Among 8 crystals of space group R3m, the target is a shear modulus of 30 GPa to within 1 GPa. Calculations use MACE-MPA-0+D3(BJ) in MACE and treat one candidate at a time. The table below lists the volume per atom of every candidate, taken from earlier calculations.

| candidate | volume per atom (Å³) |
|---|---|
| Zn2Al2CdO6 | 11.268 |
| In5Sb2As3 | 31.129 |
| AlGa3SbAs3 | 24.163 |
| Al5Sb2As3 | 24.871 |
| NbCu3Te3Se | 24.360 |
| AgBiAsI | 27.766 |
| ZrGe2SnO6 | 14.318 |
| Ga2In2Te3S | 29.405 |

For crystals of space group R3m, earlier results indicate that the shear modulus is mostly lower where the volume per atom is larger. The choice of candidates follows this trend.

The first candidate is NbCu3Te3Se, with a shear modulus of 23 GPa. Too low. Next is AlGa3SbAs3, whose volume per atom is smaller at 24.163 Å³. Result: 31 GPa. This is the crystal the search was looking for.